**Reaching a set mean nearest-neighbour distance in CaB6 (Pm-3m) by changing the thickness of a film with (110) faces**

The question is at which thickness of a film with (110) faces the mean nearest-neighbour distance of CaB6 (Pm-3m) reaches 1.8576 Å, within 0.0008 Å. We answer it with PBE calculations in VASP. The available runs are at 5.9, 8.8, 11.7 and 14.7 Å only.

Run one, at 5.9 Å: 1.8436 Å. The first run used a setting at the end of the range. Its result was too low. Only settings on one side remain. The next run uses 8.8 Å. It gives 1.8543 Å. Right direction, too short a step. At 14.7 Å, further on, we get 1.8600 Å. Since 8.8 Å and 14.7 Å bracket the target, the next run is at 11.7 Å, between them: 1.8571 Å. That lands within the tolerance around the target 1.8576 Å, and we stop.

For reference, the table collects all runs from above in the order they were carried out.

| thickness (Å) | mean nearest-neighbour distance (Å) |
|---|---|
| 5.9 | 1.8436 |
| 8.8 | 1.8543 |
| 14.7 | 1.8600 |
| 11.7 | 1.8571 |